Adjusting the strain along [0001] under uniaxial stress to reach a required density of MgZn3O4 (P3m1)

For MgZn3O4 (P3m1), the strain along [0001] under uniaxial stress is sought at which the density comes to 4.953 g/cm³ (within 0.004 g/cm³). Calculations with PBEsol in VASP 6.6.1 were used for this. Apart from 0, +1.5, +3 and +4.5 %, no settings are accessible to the runs.

At 0 %, a value of 4.978 g/cm³ is obtained.

The value so far is too high. Since stretching a crystal usually lowers its density, the next run uses +1.5 %, which gives 4.951 g/cm³. This falls within the tolerance, so the search is complete after two runs.